Search among crystals that contain lithium for a target minimum direct gap

Among 11 crystals that contain lithium, a crystal with a minimum direct gap of 4.355 eV (tolerance 0.200 eV) is sought. Each candidate is calculated separately with MS2 in GPAW 26.7.0. Structural relaxation was performed separately, with r2SCAN.

For guidance, the previously known mean atomic mass of each candidate is listed.

| candidate | mean atomic mass (u) |
|---|---|
| LiInSe2 (I4_1/amd) | 69.9 |
| LiInS2 (I4_1/amd) | 46.5 |
| LiCSN (R3m) | 16.3 |
| Li2O (antifluorite) | 10.0 |
| LiZnF3 (Pnma) | 25.9 |
| Cs2K3LiTeO2 (P-4m2) | 61.1 |
| Li3YBr6 (Fm-3m) | 58.9 |
| Na2LiScCl6 (Fm-3m) | 31.1 |
| Li2HgI4 (I-4) | 103.2 |
| Ba2Li2CS (P-6m2) | 55.4 |
| LiScAg2Cl6 (Fm-3m) | 48.0 |

Among crystals that contain lithium, a higher mean atomic mass has mostly gone with a smaller minimum direct gap in earlier results. The next candidate is chosen on this basis.

The first candidate is LiCSN. Its minimum direct gap is 5.219 eV.

The value is too high. LiZnF3, with its higher mean atomic mass of 25.9 u, is calculated next and yields 4.228 eV.

The search is complete: the crystal sought has been identified after two runs.